Thickness of a film with (010) faces and the mean nearest-neighbour distance of KClO3 (P2_1/m): locating a target value

Find the thickness of a film with (010) faces for which the mean nearest-neighbour distance of KClO3 (P2_1/m) equals 1.732 Å, within 0.001 Å. The calculations use r2SCAN and run in the unnamed plane-wave code. Calculations are available only at 8.4, 11.2, 14 and 16.8 Å.

We start at 16.8 Å. The result is 1.741 Å. The first run used a setting at one end of the range, and its value is too high. Only settings on one side remain. The next run uses 11.2 Å. It gives 1.735 Å.

We moved in the right direction but fell short. We go on to 8.4 Å. The result is 1.732 Å. That is within the tolerance, and no further run is needed.

We now collect the runs in one table. They appear in the order in which they were made.

```
thickness (Å),mean nearest-neighbour distance (Å)
16.8,1.741
11.2,1.735
8.4,1.732
```